**Finding the biaxial strain in the (001) plane that gives W2Se3S (P2/m) a target band gap**

The goal is the biaxial strain in the (001) plane that brings the band gap of W2Se3S (P2/m) to 1.163 eV, within 0.008 eV. We calculate with TASK in GPAW 26.7.0. Before these calculations, we relax all crystal structures with PBE+D3(BJ). For this question, the data set offers runs at -1, 0, +1 and +2 % and nowhere else.

We start at 0 % and obtain 1.139 eV.

The value lies below the target. A single run cannot tell the direction, so we try +1 % next and obtain 1.095 eV.

A straight line through the two latest runs hits the target at roughly -0.5 %. At -1 %, the nearest available setting, the result is 1.168 eV.

The result is close enough to the target, and no further run is needed.